The search covers 11 antimony-doped crystals, with the aim of finding a substitution energy of 1.10 eV (tolerance 0.10 eV). Candidates were calculated one after another with MACE-MPA-0 in MACE.

Values of the distance to the site's neighbours from earlier calculations are collected below for all candidates.

```json
[
  {"candidate": "Si3Ge5Sn2", "crystal structure": "R3m", "defect": "Sb-doped, cell of 30 atoms", "mean distance to neighbours (Å)": 2.7169},
  {"candidate": "Mg5ZnO6", "crystal structure": "P2/m", "defect": "Sb-doped, cell of 48 atoms", "mean distance to neighbours (Å)": 2.2877},
  {"candidate": "AuSn2", "crystal structure": "Pbca", "defect": "Sb-doped, cell of 24 atoms", "mean distance to neighbours (Å)": 2.8696},
  {"candidate": "SiC", "crystal structure": "P3m1", "defect": "Sb-doped, cell of 40 atoms", "mean distance to neighbours (Å)": 2.0765},
  {"candidate": "MgAl2InSi2", "crystal structure": "Pmn2_1", "defect": "Sb-doped, cell of 24 atoms", "mean distance to neighbours (Å)": 3.0333},
  {"candidate": "Cd5Te4Se", "crystal structure": "Cm", "defect": "Sb-doped, cell of 30 atoms", "mean distance to neighbours (Å)": 2.7971},
  {"candidate": "Zn2CdHgS4", "crystal structure": "P3m1", "defect": "Sb-doped, cell of 32 atoms", "mean distance to neighbours (Å)": 2.6773},
  {"candidate": "Ag2HgSiSe2S2", "crystal structure": "C2", "defect": "Sb-doped, cell of 32 atoms", "mean distance to neighbours (Å)": 2.5585},
  {"candidate": "In4SnS8", "crystal structure": "R3m", "defect": "Sb-doped, cell of 26 atoms", "mean distance to neighbours (Å)": 2.9053},
  {"candidate": "CuAuSnBi", "crystal structure": "P3m1", "defect": "Sb-doped, cell of 36 atoms", "mean distance to neighbours (Å)": 2.8772},
  {"candidate": "Ag3BiTe4", "crystal structure": "C2/m", "defect": "Sb-doped, cell of 24 atoms", "mean distance to neighbours (Å)": 3.0341}
]
```

Within antimony-doped crystals, earlier results link a larger distance to the site's neighbours to a lower substitution energy in most cases. The candidates were chosen on this basis.

1. The calculation for Sb-doped Mg5ZnO6, taken first, yields 4.51 eV.
2. Since the value exceeds the target, Sb-doped MgAl2InSi2 was taken next because of its larger distance to the site's neighbours of 3.0333 Å. The result is 0.03 eV.
3. A straight line through the last two results puts the target at a distance to the site's neighbours of about 2.8552 Å. Of the remaining candidates, Sb-doped AuSn2 (2.8696 Å) comes nearest and gives 0.06 eV.
4. To raise the result, a candidate with a smaller distance to the site's neighbours was selected: Sb-doped Si3Ge5Sn2, with 2.7169 Å. It gives 0.19 eV.
5. Too low. Moving to a smaller distance to the site's neighbours, the next candidate is Sb-doped Ag2HgSiSe2S2 (2.5585 Å), which yields 1.05 eV.

This crystal is the one sought, and the search ends after five runs.